This memo reports a search for the pressure at which NbMoN2 (P-6m2) has a lattice parameter c of 11.284 Å, to within 0.004 Å. All runs use r2SCAN in VASP. Runs are available only at 0, 2.5, 5, 7.5 and 10 GPa.

Starting at 0 GPa yields 11.303 Å. Current result: too high. It is known that pressure usually shortens the lattice parameters. That points to 5 GPa, which gives 11.265 Å. From the last two points, a linear estimate places the target at about 2.5 GPa. The run at 2.5 GPa, the closest setting, returns 11.283 Å. This lies within tolerance of the target of 11.284 Å, and the search ends after three runs.